The search concerns 13 crystals of space group R-3m that contain arsenic. The aim is to find one with an elastic constant C33 of 152 GPa ± 5 GPa, calculating the candidates one at a time with PET-MAD-S 1.6 in UPET.

For each candidate, the mean nearest-neighbour distance is already available from previous calculations.

```
candidate   mean nearest-neighbour distance (Å)
K4CdAs2                                   2.994
Ag4AsBr                                   2.657
MgSiAs2                                   2.603
K4HgAs2                                   2.991
NaAsF4                                    2.158
Zn6Sb3As                                  2.590
Li4AsF                                    2.159
Na4AsF                                    2.516
ScGaAs2                                   2.682
K4AsF                                     2.875
Ag4AsH                                    2.259
Zn6As3P                                   2.474
Zr2Hf2AsC3                                2.353
```

Earlier results for crystals of space group R-3m that contain arsenic show that those with a larger mean nearest-neighbour distance mostly have a lower elastic constant C33. This guides the choice. The calculation for Ag4AsH, the first candidate, yields 174 GPa. This is too high, so a crystal with a larger mean nearest-neighbour distance is next: Zr2Hf2AsC3, with 2.353 Å. It gives 335 GPa. The rule of thumb fails for Zr2Hf2AsC3, whose result moved away from the target. The mean nearest-neighbour distance is therefore only a partial guide, and the search continues. Since the value is too high, the search moves to a larger mean nearest-neighbour distance. K4HgAs2, with 2.991 Å, gives 40 GPa. The last two results, taken on a straight line, point to a mean nearest-neighbour distance near 2.749 Å. The next candidate is therefore ScGaAs2, at 2.682 Å, which gives 155 GPa. The search is complete. This crystal is the one that was looked for.